## The hunt for a set band gap among crystals of space group I4/mmm that contain chlorine

Calculations with PBE in FLEUR are made one candidate at a time, to find which of 8 crystals of space group I4/mmm that contain chlorine has a band gap of 2.77 eV, within 0.20 eV. The structures themselves come from an earlier relaxation with PBEsol.

Known values of mean atomic mass for all candidates are collected below.

```
candidate      mean atomic mass (u)
Cu3BrCl2                       56.9
Ag3BrCl2                       79.1
Au3BrCl2                      123.6
Cs2AlInBr2Cl4                  70.9
K2Na2H3Cl                      20.3
K3BrCl2                        44.7
Ba3In2Cl2O5                    66.0
K2Na3Cl5                       32.4
```

A useful pattern holds for crystals of space group I4/mmm that contain chlorine in earlier results: a higher mean atomic mass mostly comes with a smaller band gap. To begin, Cu3BrCl2 is calculated. Its band gap is 0.36 eV. Since the value is below the target, K2Na2H3Cl follows, its mean atomic mass of 20.3 u being lower. It returns 2.66 eV. This crystal fits, and the search ends here.